### Finding a crystal with a wanted mean nearest-neighbour distance among crystals of three elements

This search goes through 11 crystals of three elements to find one with a mean nearest-neighbour distance of 2.835 Å, within 0.030 Å. The mean nearest-neighbour distance is calculated with GFN1-xTB in tblite, one candidate at a time. To guide the choice, the table below gives the known mean atomic mass for every candidate.

\begin{tabular}{lr}
\hline
candidate & mean atomic mass (u) \\
\hline
Ga3InP4 (Pm-3m) & 56.0 \\
Ag4BrCl3 (Pm-3m) & 77.2 \\
TiSi6C7 (R3m) & 21.5 \\
Si6GeSn (P-42m) & 45.0 \\
V3CN2 (C2/m) & 32.1 \\
Si3Ge8Sn3 (Cm) & 73.0 \\
B3AsN2 (I-4m2) & 22.6 \\
Al5InP6 (P31m) & 36.3 \\
Al4As3P (Cm) & 45.5 \\
SiGeSn (Pmma) & 73.1 \\
Al5AsP4 (I-4m2) & 33.4 \\
\hline
\end{tabular}

For crystals of three elements, earlier results show a common pattern: when the mean atomic mass is higher, the mean nearest-neighbour distance is mostly larger as well. Let's use that to pick candidates.

The first candidate is Si6GeSn, and its mean nearest-neighbour distance comes out as 2.443 Å.

That falls short, so the next candidate is Si3Ge8Sn3, with a higher mean atomic mass of 73.0 u. Its result is 2.490 Å.

Because the result is too low, we choose Ag4BrCl3, whose mean atomic mass of 77.2 u is higher. Its result is 2.828 Å.

That value is close enough to the target of 2.835 Å, and this crystal is the one the search was after. It took three runs.